The task is to find, among 9 crystals of space group I-4, a crystal with a formation energy of -2.59 eV/atom, to within 0.10 eV/atom. Each candidate is calculated separately with PBEsol in GPAW 26.7.0.

Previous calculations provide the mean nearest-neighbour distance of each candidate. The table lists them.

```
candidate,mean nearest-neighbour distance (Å)
AlGa4Sb5,2.649
Cu2GePbSe4,2.475
Al4Sb2AsP,2.468
TiSnS4,2.289
YNbSi2O8,1.746
Zr2SiGeO8,1.797
Sr2WMoO8,1.907
HfSi2SnO8,1.744
BaSrZrTiO6,2.134
```

Among crystals of space group I-4, a larger mean nearest-neighbour distance has mostly gone with a higher formation energy in earlier results. The search uses this to choose candidates. We start with Zr2SiGeO8 and obtain a formation energy of -2.90 eV/atom. The result falls short of the target. We pick a crystal with a larger mean nearest-neighbour distance, Sr2WMoO8 at 1.907 Å, and obtain -2.66 eV/atom. The search ends with this crystal, which meets the target after two runs.